The workflow calculates the density of 13 crystals that contain carbon, one at a time. It stops when a result lies within 0.500 g/cm³ of 4.417 g/cm³. The calculations use PBEsol in VASP 6.6.1. The table below gives the known mean atomic mass of each candidate.

```
candidate   structure  mean atomic mass (u)
Mn4Fe4CO         Pmmm                  47.1
Sc2BC2         I4/mmm                  24.9
BeSiCO     I2_12_12_1                  16.3
GaAg2BC2        P-6m2                  53.4
TaW2CN2            Cm                  98.1
Ta4C3N           Fmm2                  96.7
MgB2C2           Pnnm                  14.0
Nb6WAs5C2        P3m1                  81.4
V4InC3       P6_3/mmc                  44.3
Al2TeC          I-42d                  48.4
NbC              Cmcm                  52.5
NbSi4C5           R3m                  26.5
Hf4Ti2CN5       P-3m1                  74.3
```

Earlier results for crystals that contain carbon show that those with a higher mean atomic mass mostly have a higher density. This guides the choice of candidates. The search begins with BeSiCO, which gives a density of 2.970 g/cm³. The value is too low. NbSi4C5 is calculated next, because its mean atomic mass of 26.5 u is higher. The result is 3.986 g/cm³. This crystal meets the tolerance. The search among candidates is complete.